**Minimum direct gap across crystals that contain magnesium: search for a target value**

This search goes through 12 crystals that contain magnesium, calculating the minimum direct gap of each in turn with PBE in CP2K, until one reaches 2.7 eV within 0.2 eV.

Known values of the formation energy, from earlier calculations, for each candidate:

```
candidate             formation energy (eV/atom)
MgZrO3 (R3c)                             -3.0821
MgZn5S6 (Cm)                             -0.9236
BaSr2MgSi2O8 (P-3m1)                     -2.9580
MgZnO2 (P4/nmm)                          -1.9401
MgPb3Se4 (R-3m)                          -0.7019
Mg2ZnO3 (C2/m)                           -2.1586
MgPb4Te2Se3 (R3m)                        -0.5847
MgPb2SeS2 (I4/mmm)                       -0.7522
MgZn3Se4 (I-42m)                         -0.8448
MgV2O6 (C2/m)                            -2.4251
Mg2TiSiO6 (R3)                           -2.7625
Mg4HfSiO8 (C2/m)                         -2.7801
```

The choice is guided by earlier results for crystals that contain magnesium: where the formation energy is higher, the minimum direct gap is mostly smaller.

With BaSr2MgSi2O8 as the starting point, the result is 4.8 eV. Too high. Turning to a higher formation energy, the next candidate is MgZnO2 (-1.9401 eV/atom), which gives 2.7 eV. This crystal is the one sought, matching 2.7 eV. The search ends after two runs.